This study addressed the strain along [110] under uniaxial stress required for a mean nearest-neighbour distance of 2.572 Å in Al2SbAs (P-4m2), within 0.001 Å. The mean nearest-neighbour distance was calculated with PBE using CP2K 2026.2. Only the settings -2, -1, 0, +1 and +2 % were available for the calculations.

The first run, at 0 %, gave 2.564 Å. The result was too low, so the next setting was taken on the side indicated by the relation that stretching a crystal usually moves its atoms apart. +1 % was then calculated, giving 2.568 Å.

A linear estimate from the last two runs placed the target near +2.0 %. The run at +2 %, the closest available setting, yielded 2.572 Å. This met the target of 2.572 Å within the tolerance, completing the search after three runs.